**Adjusting biaxial strain in the (0001) plane to reach a chosen in-plane stress in Ti (hcp)**

Goal: an in-plane stress of -1.6 GPa (tolerance 0.3 GPa) for Ti (hcp), by adjusting the biaxial strain in the (0001) plane. Method: AM05 in VASP. My runs are restricted to a fixed set of settings, namely -1.6, -0.8, +0.8 and +1.6 %.

I began with a run at -1.6 %, which gave -3.3 GPa. The value so far is too low. Since more stretching needs more tensile stress, I moved to +0.8 %, which gave 1.6 GPa.

A straight line through the last two runs reaches the target at about -0.77 %. The nearest available setting is -0.8 %, which gave -1.6 GPa. The result lies within the tolerance of the target, so no further runs are needed.

The table below lists all runs described above in the order in which I made them.

| strain (%) | in-plane stress (GPa) |
|---|---|
| -1.6 | -3.3 |
| 0.8 | 1.6 |
| -0.8 | -1.6 |